### Adjustment of biaxial strain in the (11-20) plane to reach a specified mean nearest-neighbour distance for Ti4AlInN2 (P-6m2)

The biaxial strain in the (11-20) plane required for the mean nearest-neighbour distance of Ti4AlInN2 (P-6m2) to reach 2.234 Å, within a tolerance of 0.003 Å, is located by a series of PET-OMAD-S runs in UPET 0.3.1. Only the settings -2.4, -1.2, 0, +1.2 and +2.4 % were accessible to the calculations.

The search is started at 0 %, where 2.273 Å is obtained. The value obtained so far was too high. Since stretching a crystal usually moves its atoms apart, the search was moved to -1.2 %, where 2.252 Å was obtained. From a straight line through the two most recent results, the target is expected at about -2.2 %. At -2.4 %, the nearest available setting, 2.233 Å is obtained. The search is concluded at -2.4 %, where 2.233 Å meets the target. Three runs were performed in total.